The aim of this numerical experiment is to find, among 10 crystals that contain tantalum, one whose Debye temperature is 362.0 K within 9.0 K. The Debye temperature is calculated with PET-OMat-S in UPET, one candidate at a time. The table below gives, for each candidate, the mean nearest-neighbour distance obtained in earlier calculations.

```
candidate,structure,mean nearest-neighbour distance (Å)
TaNi6Si4,P-6m2,2.3040
Hf2Ta2NbCN4,Cm,2.1789
TiTaC2,P4/mmm,2.2026
Ta2PdO6,P4_2/mnm,2.0192
Ta2Nb,P-3m1,2.8447
ZrTa3C4,C2/m,2.2436
HfTaNbN3,P3m1,2.2127
TiTaWC3,C2/m,2.1850
ZrTaIr2Si2,Pmn2_1,2.5307
TaNi6W,P-6m2,2.5257
```

Since earlier results for crystals that contain tantalum show a lower Debye temperature mostly accompanying a larger mean nearest-neighbour distance, this relation serves as a guide in the search.

We begin with TaNi6Si4, and the calculation gives 440.7 K.

To bring the value down toward the target, a crystal with a larger mean nearest-neighbour distance is chosen next: TaNi6W, at 2.5257 Å, which gives 400.8 K.

Because the last result is too high, we move to ZrTaIr2Si2, whose mean nearest-neighbour distance of 2.5307 Å is larger. The calculation yields 372.1 K.

The result is above the target, so we continue with Ta2Nb, a candidate with a larger mean nearest-neighbour distance (2.8447 Å), and obtain 190.2 K.

In total, four runs were carried out, and the search ends without locating the wanted crystal. From the trend in the results and the guiding rule, its mean nearest-neighbour distance ought to lie between 2.5307 Å and 2.8447 Å, but the remaining candidates all fall outside this window. The nearest value found belongs to ZrTaIr2Si2 and amounts to 372.1 K.